## Matching a required minimum direct gap within crystals of space group Cmcm that contain oxygen

Out of 12 crystals of space group Cmcm that contain oxygen, I want one whose minimum direct gap comes to 5.7 eV within 0.1 eV. The calculations use LDA in GPAW, and I do them for one candidate at a time. The crystal structures were relaxed beforehand with r2SCAN.

The mean atomic mass is already known for every candidate and is listed below.

```
candidate  mean atomic mass (u)
Cu2O                         48
BaCdSO                       74
CaSeO4                       31
BiPO4                        51
BaCaSO                       56
NaNbO3                       33
MgGeO3                       29
CaTeO4                       39
Na2SeO4                      27
BaMgSO                       52
BaZnSO                       63
Al2SiO5                      20
```

Earlier results for crystals of space group Cmcm that contain oxygen show that those with a higher mean atomic mass mostly have a smaller minimum direct gap. This relation guides the choice among the candidates.

The first candidate is MgGeO3, with a minimum direct gap of 2.9 eV. The value lies below the target, which points to a lower mean atomic mass. The next candidate is Al2SiO5, with 20 u, and it yields 5.7 eV. This crystal meets the criterion, so I stopped after two runs.